This entry records a search for the share of Te replaced by Se that brings the lattice parameter b of Li2AlGaTe4 (Pc) to 8.747 Å, with a tolerance of 0.030 Å. Each run uses PBEsol in GPAW 26.7.0. Calculations are available only at 0, 37.5, 50, 75 and 100 %.

The initial calculation, at 0 %, returns 8.976 Å. With the first result too high at an end of the range, only one side of the settings was left to try. Setting 37.5 % came next and yielded 8.729 Å. As this is within the tolerance around the target, the search ends.